Exercise: which of 10 crystals that contain selenium has a minimum direct gap of 4.29 eV, within 0.10 eV? The minimum direct gap is calculated with evGW0@r2SCAN in VASP, one candidate at a time. All structures were first relaxed. This was done with r2SCAN+D3(BJ). The mean atomic mass is known in advance for each crystal. Here are the values.

| candidate | structure | mean atomic mass (u) |
|---|---|---|
| Ga2TeSe | P-3m1 | 86.5 |
| Sn3SeS5 | R3 | 66.2 |
| In2TeSe | P3m1 | 109.1 |
| SeO2 | Aea2 | 37.0 |
| Zr3SeS5 | R3 | 57.0 |
| GaSeBr7 | Pc | 78.7 |
| AlIn7Se8 | Cm | 91.4 |
| Al2TeSe | P-3m1 | 65.1 |
| Hf3SeS5 | R3 | 86.1 |
| GaSe | P6_3mc | 74.3 |

What do earlier results tell us? For crystals that contain selenium, the minimum direct gap is mostly smaller when the mean atomic mass is higher. We pick candidates with this in mind. For AlIn7Se8, the first candidate, we get 1.56 eV. The value is below the target. The next candidate should have a lower mean atomic mass. We take SeO2, whose mean atomic mass is 37.0 u. The result is 4.32 eV. This crystal meets the target of 4.29 eV. We stop after two runs.